GaB2As3 (Imm2): finding the biaxial strain in the (001) plane that gives the wanted volume per atom

Goal: a volume per atom of 16.93 Å³ for GaB2As3 (Imm2), within 0.02 Å³, by adjusting the biaxial strain in the (001) plane. Calculations: PBE, GPAW 26.7.0. I have -0.5, 0, +0.5 and +1 % to choose from when setting up runs, and nothing in between.

The first run, at 0 %, gives 16.81 Å³. The result so far is too low. Since stretching a crystal usually gives it more volume, I moved to +1 %, which gives 17.04 Å³. A straight line through the last two runs reaches the target at about +0.52 %. The nearest setting available is +0.5 %, which gives 16.92 Å³. This lies within the tolerance, which ends the search after three runs.